Task: find the share of S replaced by Se at which the shear modulus of LuS (rock salt) reaches 49.0 GPa within 1.0 GPa, using PET-MAD-S 1.6 calculations in UPET. Only the settings 0, 25, 50, 75 and 100 % are available for runs.

The first run, at 75 %, gives 37.5 GPa. The value falls short of the target. A second run at 100 %, to find the direction, gives 33.0 GPa.

A linear estimate puts the target at about 11 %, so 0 % is next and gives 53.8 GPa. The last two runs, joined by a straight line, point to about 23 %. At 25 %, the closest available, the result is 49.6 GPa. This matches 49.0 GPa within the tolerance. The search ends after four runs.